Which pressure brings the density of ReWSe2S2 (P-6m2) to 9.468 g/cm³? We accept anything within 0.040 g/cm³. To find out, we run LDA in SIESTA. The catch is that runs exist for 0, 2, 4 and 6 GPa and for nothing in between.

The search begins at 0 GPa, which gives 8.929 g/cm³. Right now we are too low. From physics, pressure raises the density. So the next run should use 4 GPa. That run gives 9.475 g/cm³. That result falls inside the tolerance. The search ends here, with two runs in total.